The question here is at which pressure the volume per atom of La2HfMnO6 (P4/mmm) reaches 12.515 Å³, within 0.020 Å³. We answer it with PBEsol calculations in Quantum ESPRESSO. Keep in mind that runs are possible only at 0, 1.5, 3 and 6 GPa, and at no other setting.

The first run is at 0 GPa, and it gives 12.624 Å³. The value so far is too high. We know that pressure lowers the volume per atom, so the next setting should be on the side this points to. That is 1.5 GPa, and it gives 12.514 Å³. That is within the tolerance of the target, so the search ends here.